This section looks among 9 crystals that contain antimony for one whose mean nearest-neighbour distance lies within 0.03 Å of 2.62 Å. Each candidate was calculated in turn with PET-OMat-S in UPET 0.3.1. The search draws on the known mean atomic mass of each candidate, given in this table.

\begin{tabular}{lrr}
\hline
candidate & structure & mean atomic mass (u) \\
\hline
BiSbTe2Se & Imm2 & 133 \\
Al2Ni4BiSb & Pm & 77 \\
B8Bi3SbAs4 & I-4m2 & 71 \\
In5SbP4 & I-4m2 & 82 \\
NbFeSb & half-Heusler & 90 \\
In4SbP3 & Cm & 84 \\
AlGaSbN & Pm & 58 \\
BaMgCd4Sb4 & P2/m & 110 \\
NiSbS & P2\_13 & 71 \\
\hline
\end{tabular}

In earlier results for crystals that contain antimony, those with a higher mean atomic mass mostly had a larger mean nearest-neighbour distance. I relied on this when choosing the next candidate.

I began with BiSbTe2Se, which gave 3.01 Å. The value was too high. BaMgCd4Sb4 has a lower mean atomic mass (110 u) and gave 2.98 Å. As the result was above the target, the next candidate needed a lower mean atomic mass. In5SbP4, with 82 u, gave 2.62 Å. This crystal is the one that was sought, and the search ended after three runs.